The question is which of the 14 crystals that contain aluminium reaches a maximum zone-centre phonon frequency without LO shift of 714.11 cm⁻¹ within 20.00 cm⁻¹. Each candidate gets its own calculation with MACE-MPA-0 in MACE.

Earlier calculations provide the mean nearest-neighbour distance of every candidate. The table shows them.

| candidate | mean nearest-neighbour distance (Å) |
|---|---|
| ZrHfAl4C5 (R3m) | 2.0934 |
| ZnAl2O4 (spinel) | 1.9395 |
| SrZrAl4Pd4 (P4mm) | 2.6177 |
| TaAlAgRu (F-43m) | 2.7386 |
| LiAlPb2O6 (P-31m) | 2.0436 |
| Sc3AlN4 (C2/m) | 2.1739 |
| TiNbAl3Co3 (R-3m) | 2.6436 |
| LaY2Al3O9 (Cm) | 1.9109 |
| AlAu2BiO4 (P-3m1) | 2.0943 |
| Al7CoCu4Ir4 (Cmm2) | 2.5499 |
| LaTiAlSnO6 (F-43m) | 2.0851 |
| Al8AsP7 (Pmm2) | 2.3811 |
| AlFeO3 (R3c) | 1.9167 |
| AlGaPN (R3m) | 2.0508 |

In crystals that contain aluminium, mean nearest-neighbour distance and maximum zone-centre phonon frequency without LO shift mostly move in opposite directions, according to earlier results. So a larger mean nearest-neighbour distance points to a lower maximum zone-centre phonon frequency without LO shift. This guides the choice. The first candidate is Al7CoCu4Ir4. Its maximum zone-centre phonon frequency without LO shift comes out at 454.58 cm⁻¹. Since this falls short of the target, the search moves to a smaller mean nearest-neighbour distance. AlAu2BiO4 has 2.0943 Å and gives 626.94 cm⁻¹. This is below the target. A candidate with a smaller mean nearest-neighbour distance is needed, and ZnAl2O4 (1.9395 Å) is chosen. It gives 720.62 cm⁻¹. Its value meets the target of 714.11 cm⁻¹. This is the crystal that was looked for.